Mg4SiGeO8 (P3m1): finding the strain along [0001] under uniaxial stress that gives the wanted volume per atom

We calculate the volume per atom of Mg4SiGeO8 (P3m1) with PET-MAD-S 1.6 in UPET at several values of the strain along [0001] under uniaxial stress, and stop when it reaches 10.64 Å³ within 0.01 Å³. We restrict the search to -1.6, -0.8, 0, +0.8 and +1.6 %, since the setup allows runs at these settings only.

We begin with a run at 0 %, which gives 10.69 Å³.

The result so far is too high. Since stretching a crystal usually gives it more volume, the search moves to -0.8 %, which gives 10.65 Å³. This is within the tolerance, so the search ends.